The aim is to identify, among 10 crystals of space group Pm, a crystal whose density is 6.07 g/cm³ within 0.30 g/cm³. Calculations with r2SCAN in VASP 6.6.1 are performed on one candidate at a time. The following table lists the candidates together with their mean atomic mass, which is already known.

\begin{tabular}{lr}
\hline
candidate & mean atomic mass (u) \\
\hline
Ni3RuSi2Ge2 & 60 \\
W2Mo2Si5Ge3 & 76 \\
Ge6Sn2TeSe7 & 85 \\
MgZn3O4 & 36 \\
HfTi7Si8 & 46 \\
Ta3NbC2 & 110 \\
ScAl3Ga4N8 & 32 \\
HfW2SnO10 & 59 \\
Bi5Sb3S12 & 90 \\
Hf2Ta3NbC6 & 89 \\
\hline
\end{tabular}

Prior results for crystals of space group Pm suggest that the density is mostly higher where the mean atomic mass is higher, and the search makes use of this relation.

For MgZn3O4, the first candidate, the density is found to be 4.99 g/cm³. As the result is too low, HfTi7Si8 is chosen next, its mean atomic mass of 46 u being higher. It produces 5.09 g/cm³. The value lies below the target. The next candidate is therefore HfW2SnO10, with a higher mean atomic mass of 59 u, and its calculation yields 7.62 g/cm³. Taken together with the guiding rule, the results place the mean atomic mass of the desired crystal between 46 u and 59 u, in keeping with the target of 6.07 g/cm³. No candidate yet to be examined has a mean atomic mass in this range, and the search therefore concluded without a result. Of the crystals computed, HfTi7Si8 came closest, with 5.09 g/cm³.